We searched for the biaxial strain in the (100) plane that brings the effective hole mass of RbBSe3 (P2_1/c) to 1.18 mₑ within 0.01 mₑ, calculating each setting with r2SCAN in VASP. Calculations are available only at -0.8, 0, +0.8 and +1.6 %, so the answer is limited to these settings.

The search began at 0 %, where the value is 1.20 mₑ. Since the value is too high and one run cannot tell which way to go, we checked +0.8 % as well and found 1.26 mₑ.

Moving the wrong way, the result called for a run on the other side, at -0.8 %, which yields 1.14 mₑ. The search ends without a match. The settings -0.8 % and 0 % are neighbours, and the target of 1.18 mₑ falls between their results, yet both miss the tolerance. The closest result, 1.20 mₑ, comes from 0 %. Interpolating linearly between the two suggests about -0.27 %.